At which biaxial strain in the (0001) plane does the minimum direct gap of NaLiNb2O6 (R3) reach 3.66 eV, within 0.01 eV? Calculations with r2SCAN in VASP answer this. Relaxation of the crystal structures had been done with PBEsol before the present calculations. Calculations can be done at -2, -1, 0, +1 and +2 % and at no other setting.

The search begins at +2 %, with a result of 3.49 eV. A value that is too low at the outermost setting leaves a single direction open. The search therefore continues with +1 % and obtains 3.54 eV. A straight line through the last two runs reaches the target at about −1.4 %. The nearest setting available is −1 %, which gives 3.62 eV. A straight line through the two latest results crosses the target near −2.0 %. The closest available setting is −2 %, and it yields 3.66 eV. This is within the tolerance, and the search ends.

The table below lists every run described above, in the order in which it was made.

| strain (%) | minimum direct gap (eV) |
|---|---|
| 2 | 3.49 |
| 1 | 3.54 |
| −1 | 3.62 |
| −2 | 3.66 |